Calculations with r2SCAN+D3(BJ) in VASP 6.6.1 are used to find out at which biaxial strain in the (0001) plane the density of Mo2Se3S (P3m1) equals 6.16 g/cm³, to within 0.03 g/cm³. Calculations are possible at -3, -1.5, 0, +1.5 and +3 %. Settings in between these values are not covered.

The starting point is +1.5 %, and the result there is 6.30 g/cm³.

So far the value is too high. It is known that stretching a crystal usually lowers its density, and this points to +3 % as the next setting. The run there returns 6.16 g/cm³. This value matches 6.16 g/cm³ within the tolerance, which ends the search.